Screening crystals that contain sodium for a given electronic permittivity

This section looks for a crystal among 12 crystals that contain sodium whose electronic permittivity is 1.8, give or take 0.2. Candidates are calculated one by one with PBE in VASP. The table below summarizes what earlier calculations give for the minimum direct gap of each candidate.

| candidate | structure | minimum direct gap (eV) |
|---|---|---|
| KNaGeF6 | F-43m | 5.7 |
| Na2Te | antifluorite | 2.0 |
| RbNaHI | P4mm | 3.6 |
| NaSr2LaTi4O12 | P-42m | 1.8 |
| CsNaS | P4/nmm | 2.5 |
| Na3CuBr4 | P-43m | 1.7 |
| Na2ZnO2 | Ibam | 1.4 |
| Cs2NaLaCl6 | Fm-3m | 4.7 |
| NaSbO3 | R-3 | 2.8 |
| NaAlAsI | Fmmm | 1.3 |
| NaNbO3 | R3c | 2.8 |
| NaLi6BiO6 | R-3m | 1.4 |

For crystals that contain sodium, a larger minimum direct gap has mostly gone along with a lower electronic permittivity in earlier results. That trend guides which candidate to try.

The search opens with Na3CuBr4, and its electronic permittivity is 2.8.

With the result above the target, we try CsNaS, whose minimum direct gap of 2.5 eV is larger. Its result is 3.8.

This moves away from the target despite the rule of thumb, a reminder that the minimum direct gap is only a rough guide. We continue with CsNaS set aside. Since the result is above the target, the next candidate should have a larger minimum direct gap. We pick RbNaHI (3.6 eV), which gives 2.8.

A linear estimate from the last two results points to a minimum direct gap near 4.7 eV. The nearest remaining candidate is Cs2NaLaCl6, at 4.7 eV, which yields 2.6.

Too high, so a larger minimum direct gap is called for. The next choice is KNaGeF6, at 5.7 eV, and it yields 1.9.

That meets the target: KNaGeF6 gives 1.9, after five runs in total.